# Protocol: the pressure needed for a target lattice parameter a of AlB5N6 (Amm2)

The question is at which pressure the lattice parameter a of AlB5N6 (Amm2) reaches 6.111 Å, within 0.040 Å. I answer it with rev-vdW-DF2 calculations in Quantum ESPRESSO 7.5. The protocol allows runs at 0, 2, 4 and 8 GPa and at no other settings.

The first run, at 2 GPa, gives 6.327 Å.

So far the value is too high. It is known that pressure usually shortens the lattice parameters. I therefore choose 8 GPa as the next setting and obtain 5.853 Å.

I estimate the target at about 4.7 GPa with a straight line through the previous two runs. Running at 4 GPa, the nearest setting, I obtain 6.126 Å.

This is within the tolerance, so I stop here.